### Mean nearest-neighbour distance of PbSb2O6 (P-31m) as a function of pressure

We look for the pressure at which PbSb2O6 (P-31m) has a mean nearest-neighbour distance of 2.0466 Å, within 0.0010 Å. The runs use r2SCAN in VASP. The calculations are restricted to the settings 0, 1.5, 3, 4.5 and 6 GPa.

At 0 GPa, the first run yields 2.0617 Å.
The last result is too high, and pressure usually brings the atoms closer together. Accordingly, 1.5 GPa is tried next. It yields 2.0561 Å.
From the last two runs, a straight line puts the target near 4.0 GPa. Taking the closest setting, 4.5 GPa, gives 2.0462 Å.
The deviation from the target 2.0466 Å is within the tolerance. The search ends here.

For reference, the runs are tabulated here in the order in which they were carried out.

```
pressure (GPa),mean nearest-neighbour distance (Å)
0,2.0617
1.5,2.0561
4.5,2.0462
```